**Searching films that contain sulfur for a wanted ionisation energy**

The task was to find a crystal with an ionisation energy of 5.35 eV, within 0.05 eV, among 12 films that contain sulfur. Calculations used PBEsol in VASP 6.6.1, one crystal after another. Earlier calculations gave the mean nearest-neighbour distance of each candidate. The table lists them.

```
candidate,crystal structure,film,mean nearest-neighbour distance (Å)
SiS2(110),I-42d,7.6 Å,2.0692
Na3SbS4(001),I-43m,14.2 Å,2.5565
RbGdS2(11-20),R-3m,6.1 Å,2.8099
Mg2SeS(11-20),R-3m,3.8 Å,2.4162
ZnCd2SeS2(010),Imm2,18.2 Å,2.4003
Ag2S(100),Cmcm,4.6 Å,2.3547
Hg5TeSe2S2(100),Imm2,6.5 Å,2.5800
Pb3SeS2(11-20),P-3m1,4.2 Å,2.7144
CaS(001),rock salt,14.1 Å,2.7943
Ag2SO4(010),Fddd,8.5 Å,1.7151
Hg5Se4S(11-20),R3m,8.6 Å,2.5634
Cd2HgTeS2(11-20),P3m1,4.3 Å,2.5076
```

For films that contain sulfur, earlier data linked mean nearest-neighbour distance and ionisation energy. A larger mean nearest-neighbour distance mostly came with a lower ionisation energy. That guided which candidate we tried.

A first calculation on Hg5TeSe2S2(100) gave an ionisation energy of 5.11 eV.

That was too low. So a crystal with a smaller mean nearest-neighbour distance came next: Cd2HgTeS2(11-20), with 2.5076 Å. It gave 5.61 eV.

A straight line through the last two results put the target at a mean nearest-neighbour distance of about 2.5452 Å. Of the crystals left, Na3SbS4(001) came nearest, with 2.5565 Å. It gave 6.15 eV.

The result for Na3SbS4(001) moved away from the target. This went against the rule of thumb. So mean nearest-neighbour distance was not all that counted. The search went on. Since the result was above the target, I moved to a larger mean nearest-neighbour distance and tried Hg5Se4S(11-20) (2.5634 Å), which gave 5.33 eV.

This was the crystal we were looking for. The search stopped.